At what biaxial strain in the (010) plane does the density of PdPtSi2 (P2_1/m) come to 10.257 g/cm³ within 0.010 g/cm³? I determined this with PBEsol calculations in the unnamed plane-wave code. The available runs cover -3, -2, -1 and 0 % and nothing in between.

At -1 % the result is 10.165 g/cm³. At this point the value was too low, and it is known that stretching a crystal usually lowers its density. Following that, I tried -2 %, which gave 10.251 g/cm³. This lies close enough to the target of 10.257 g/cm³, and I stopped after two runs.